The aim of this search is to find which of 12 crystals that contain iron has a net spin moment per atom of 0.76 μB, within 0.06 μB. The net spin moment per atom is calculated for one candidate at a time with PBEsol in Quantum ESPRESSO 7.5. All calculations start from structures that had previously been relaxed with PBE.

The density of states near the Fermi level of each candidate is known from earlier calculations and is listed below.

```
candidate	DOS within 0.2 eV of the Fermi level (states/eV per atom)
FeCoPt (I4mm)	1.0
LaFeO3 (cubic perovskite)	0.4
FeCo3 (Cu3Au type)	1.0
Zr2FeCo3 (R-3m)	1.1
FeB (Cmcm)	0.8
Mn2FeSnC (P4/mmm)	0.9
FeCo2 (P-3m1)	1.0
MgFeO3 (R-3)	0.6
MnFe2Co (C2/m)	1.1
Ca2NbFeO6 (P4/mmm)	0.3
FeCo2Ni (Cmmm)	0.9
Ba2FeNiO6 (P4/mmm)	0.7
```

Within crystals that contain iron, earlier results suggest that the net spin moment per atom is mostly larger where the density of states near the Fermi level is higher. The candidates are chosen with this in mind.

The search started from FeCo3, for which the calculated net spin moment per atom is 1.89 μB.

Because the result is too high, a candidate with a lower density of states near the Fermi level followed, namely Ba2FeNiO6 with 0.7 states/eV per atom. The calculated value is 0.53 μB.

A linear estimate from the last two results suggests a density of states near the Fermi level of roughly 0.8 states/eV per atom. The closest remaining candidate is FeB, with 0.8 states/eV per atom, whose calculation yielded 0.70 μB.

This crystal is therefore the one sought, and the search is concluded after three runs.